Which of 12 crystals of space group Pmm2 that contain silicon has a density of 5.969 g/cm³ within 0.200 g/cm³? To answer this, the density was calculated candidate by candidate using PET-OMAD-S in UPET. The mean atomic mass of each candidate, known beforehand, is listed below.

\begin{tabular}{lr}
\hline
candidate & mean atomic mass (u) \\
\hline
Zr3HfSi4 & 70.6 \\
NbW3Si4 & 94.6 \\
ZrNb3Si4 & 60.3 \\
SiGe2Sn & 73.0 \\
Si5C3 & 22.1 \\
Ta2W2Si3Ge & 110.8 \\
Ti3TaSi8 & 45.8 \\
HfTiSiGe & 81.8 \\
SiSnC2 & 42.7 \\
GaCu6Si & 59.9 \\
ZrTiMo2Si4 & 55.4 \\
ZrNbSiGe & 71.2 \\
\hline
\end{tabular}

Among crystals of space group Pmm2 that contain silicon, a higher mean atomic mass has mostly gone with a higher density in earlier results, and the selection was made accordingly. The calculation for SiSnC2, taken first, yields 4.619 g/cm³. To raise the result, a candidate with a higher mean atomic mass was selected: ZrTiMo2Si4, with 55.4 u. It gives 5.934 g/cm³. The result matches the target of 5.969 g/cm³ within the tolerance, so this is the crystal sought.